We require the pressure that brings the lattice parameter c of CSO (R3m) to 5.65 Å (tolerance 0.02 Å). Runs were made with VASP 6.6.1 at the HSE06+D3 level. Only the settings 0, 2, 4, 6 and 8 GPa are available for calculation.

A first calculation at 0 GPa yields 5.88 Å. Because pressure usually shortens the lattice parameters, a value that is too high points towards 4 GPa. That setting is run next and yields 5.56 Å. A straight line through the last two runs reaches the target at about 2.9 GPa. The nearest available setting is 2 GPa, which gives 5.66 Å. This is within tolerance of the target, so the search ends after three runs.